Among 11 crystals of space group Cm, is there one whose band gap comes to 1.79 eV, within 0.08 eV? The band gap of each candidate is worked out in turn, using r2SCAN+D4 in the unnamed plane-wave code. Before any of these values were calculated, the structures were relaxed using r2SCAN.

The table below gives the mean atomic mass, already known, for each of the candidates.

```
candidate      mean atomic mass (u)
Mg4ZnHgSe2S4                     54
Mg3Zn2HgSe2S4                    58
Al5As4P                          47
CuAg2SeC3S2N3                    42
Ga7Sb4As3                        86
Zn5HgSe2S4                       68
ZnGaCuSe3                        73
In5As4P                          90
In7Sb4As3                       108
CaMg3Se4                         54
Ba2CuAgO3                        71
```

Previous results for crystals of space group Cm suggest a useful rule: where the mean atomic mass is higher, the band gap is mostly smaller. The search makes use of this.

The search opens with Mg4ZnHgSe2S4, and the result is 2.02 eV.

That is too high, so the next candidate should have a higher mean atomic mass: Mg3Zn2HgSe2S4, with 58 u. It gives 1.79 eV.

That settles it: this is the crystal that meets the target of 1.79 eV.